The task is to locate the biaxial strain in the (100) plane at which WMoN3F3 (Cm) reaches a density of 5.33 g/cm³, with a tolerance of 0.02 g/cm³. Calculations were done with PBEsol in VASP. Only the following settings can be checked: -2.4, -1.2, 0, +1.2 and +2.4 %.

Starting at +2.4 % yields 4.90 g/cm³. At this stage the value is too low. Given that stretching a crystal usually lowers its density, 0 % is the setting to try. It returns 5.12 g/cm³. The next setting comes from a straight line through the last two runs, which hits the target at roughly -2.3 %. Nearest available is -2.4 %, with 5.34 g/cm³. The result meets the target (5.33 g/cm³) within tolerance. Search complete.